Task: find the strain along [0001] under uniaxial stress at which Pb8TeSeS6 (R-3m) has a volume per atom of 26.88 Å³ (tolerance 0.01 Å³). Method: PET-OMAD-S, in UPET. Restriction: the setting is limited to -1.5, -1, -0.5 and 0 %.

First run, at 0 %: 26.95 Å³.

It is known that stretching a crystal usually gives it more volume. With the value too high, the search moves to −1 %, which gives 26.88 Å³. This is within the tolerance, and the search ends.